From a set of 10 single layers, a crystal with a net spin moment per atom of 0.507 μB is sought, with a tolerance of 0.040 μB. The net spin moment per atom is computed for one candidate at a time using rVV10 in VASP.

Values of the density of states near the Fermi level from earlier calculations are available for each candidate and are shown in the table below.

```
candidate	DOS within 0.2 eV of the Fermi level (states/eV per atom)
MgTiSnTe4	0.53
FeI2	1.14
FeClO	0.97
MnFePBr	0.74
CrCuBr4	0.58
CrGa2S4	0.40
CoPd5I2	1.19
MnPSe3	0.25
Fe2P2Se3S3	0.64
FeBr2	1.00
```

Earlier results for single layers show that those with a higher density of states near the Fermi level mostly have a larger net spin moment per atom. This relation is used to guide the choice of candidates.

The search begins with CrGa2S4. Its net spin moment per atom is calculated to be 0.300 μB.

The value lies below the target. The search therefore moves to CrCuBr4, whose density of states near the Fermi level of 0.58 states/eV per atom is higher, and obtains 0.500 μB.

The value agrees with the target of 0.507 μB within the tolerance, so this crystal is the one being looked for.